Dependence of the uniaxial stress of Nb3AlPtMo3 (R3) on the strain along [0001] under uniaxial stress

For Nb3AlPtMo3 (R3), the strain along [0001] under uniaxial stress is varied until the calculated uniaxial stress equals -1.859 GPa within 0.400 GPa. All runs use PBE in SIESTA 5.4.2. Calculations are available only at the settings -2, -1, +1 and +2 %.

The first run, at +1 %, gives 1.825 GPa. At this stage the value was too high. It is known that more stretching needs more tensile stress. The search therefore turned to -1 %, and the result was -1.880 GPa. That result is within the tolerance, and the search is complete after two runs. Interpolation between the runs suggests that -1.859 GPa is reached precisely at about -0.99 %.